# Finding the biaxial strain in the (100) plane that gives TaWN2 (Pmm2) a chosen density

The aim is to find the biaxial strain in the (100) plane that gives TaWN2 (Pmm2) a density of 15.05 g/cm³, to within 0.07 g/cm³. Runs with PBE in GPAW 26.7.0 settle the question. Runs are available only at the following settings: -3, -1.5, 0, +1.5 and +3 %.

The first run, at 0 %, gives 15.37 g/cm³. So far the result is too high. It is known that stretching a crystal usually lowers its density, which points the search toward +1.5 %. That run gives 15.04 g/cm³. The result lies within the tolerance, and the search is finished. An interpolation between the runs puts the point of exactly 15.05 g/cm³ at about +1.45 %.